### Finding the biaxial strain in the (0001) plane that gives Co2Ir (CdI2 type) a target volume per atom

The volume per atom of Co2Ir (CdI2 type) depends on the biaxial strain in the (0001) plane, and the task is to find the setting at which it equals 12.464 Å³ within 0.030 Å³. All calculations use SevenNet-l3i5 in SevenNet. The calculations are possible at the settings -1, 0, +1 and +2 % and at no others.

The initial run is made at +2 % and gives 12.906 Å³. So far the value is too high. Since stretching a crystal usually gives it more volume, the next setting should lie on the side that corrects this, and 0 % was chosen. It gave 12.485 Å³. With 12.485 Å³ at 0 %, the target of 12.464 Å³ is met, after two runs in total.